**Films that contain aluminium screened for a target work function**

This memo describes a search among 13 films that contain aluminium for a crystal whose work function is 4.69 eV, within 0.02 eV. Each candidate is calculated in turn with PBE in GPAW. From earlier calculations, the mean nearest-neighbour distance is already known for each candidate. The values are as follows.

```
candidate         crystal structure                    film  mean nearest-neighbour distance (Å)
AlFe3(110)                    Fm-3m                   6.1 Å                               2.4638
Al4W(110)                      I4/m                  13.9 Å                               2.6747
ZnAl(11-20)                    R-3m                   5.7 Å                               2.6575
Al4CuRu(100)                   I422                   6.0 Å                               2.5145
Al5Co2(100)                    C2/m                  12.6 Å                               2.5376
Al3InCu2(110)                  Fmm2                   4.3 Å                               2.5320
Ta2Al3Cu3(100)                    –  8 Å, Cu at the surface                               2.6209
GaAlSb2(010)                     Cm                   8.2 Å                               2.7699
AlN(110)                  rock salt                   4.3 Å                               2.0008
TaAl(11-20)                 WC type                   5.9 Å                               2.7527
Al5Mo(10-10)                 P6_322                  12.8 Å                               2.7004
SrAl4(100)                   I4/mmm                   6.7 Å                               2.8297
Ba6AlIn2As3(010)                  –  8 Å, In at the surface                               3.0625
```

The selection is guided by a trend seen in earlier results for films that contain aluminium: a larger mean nearest-neighbour distance mostly comes with a smaller work function.

First, Al5Co2(100) is calculated, giving 4.31 eV.

The result is below the target. We therefore move to a crystal with a smaller mean nearest-neighbour distance, namely AlFe3(110) (2.4638 Å), which gives 4.69 eV.

The search ends with AlFe3(110), whose value of 4.69 eV meets the target after two runs.